# Search of crystals of space group Pmm2 that contain platinum for a wanted Debye temperature

Which of these 11 crystals of space group Pmm2 that contain platinum has a Debye temperature of 392.3 K, give or take 4.0 K? One candidate at a time, MACE-MPA-0 calculations in MACE answer that. From earlier calculations, the volume per atom of each candidate is already known:

```
candidate    volume per atom (Å³)
NbPtIrW                      15.7
Fe2Ni4PdPt                   12.5
CoNi6Pt                      11.6
CoNiPt2                      13.6
MnNi6Pt                      11.8
PdPtS2                       19.2
FeNi2Pt                      12.5
CrFeNiPt                     12.9
Mn2FePd4Pt                   14.9
Fe3Ni4Pd4Pt                  13.3
Mn2FeCu4Pt                   13.1
```

Earlier results for crystals of space group Pmm2 that contain platinum show that those with a larger volume per atom mostly have a lower Debye temperature, which helps guide the choice. First up is Fe2Ni4PdPt, which gives 416.0 K. Since the result is above the target, I picked Fe3Ni4Pd4Pt, with a larger volume per atom of 13.3 Å³, and got 393.5 K. With that, the search is over, since this crystal meets the target within tolerance.